This section determines the biaxial strain in the (10-10) plane at which WMoTe2S2 (P-6m2) has a density of 7.620 g/cm³, to within 0.010 g/cm³, using rev-vdW-DF2 calculations in Quantum ESPRESSO 7.5. Only a fixed set of settings could be run, namely -0.8, 0, +0.8 and +1.6 %.

I began at 0 %, which gave 7.719 g/cm³. The last result was too high, and because stretching a crystal usually lowers its density, the following run used +0.8 %. It returned 7.620 g/cm³. This is within the tolerance, so the search ended there after two runs.